# Setting biaxial strain in the (010) plane to reach a chosen density in Ga2In2SbP3 (Cm)

At which biaxial strain in the (010) plane does the density of Ga2In2SbP3 (Cm) reach 4.70 g/cm³, within 0.02 g/cm³? This is determined here through PBEsol calculations in VASP. Calculations are available only at the following settings: -3, -1.5, 0, +1.5 and +3 %.

The run at +1.5 % returns 4.79 g/cm³. At this stage the result is too high. It is known that stretching a crystal usually lowers its density. The search therefore moves to +3 %, where the value is 4.71 g/cm³. This lies within the tolerance, and the search ends here.